### Reaching a target minimum direct gap in Si3Ge3N8 (Pm) by varying the strain along [100] under uniaxial stress

We want the strain along [100] under uniaxial stress at which Si3Ge3N8 (Pm) has a minimum direct gap of 3.31 eV. A deviation of up to 0.01 eV is acceptable. The calculations use PBE in SIESTA 5.4.2. Runs are available only at -0.5, 0, +0.5 and +1 %.

We begin at 0 %. The result is 3.34 eV.

Too high so far. We cannot yet tell which way to move. The second run, at +0.5 %, yields 3.31 eV.

The target was 3.31 eV. This result lies within the tolerance, so we stop after two runs.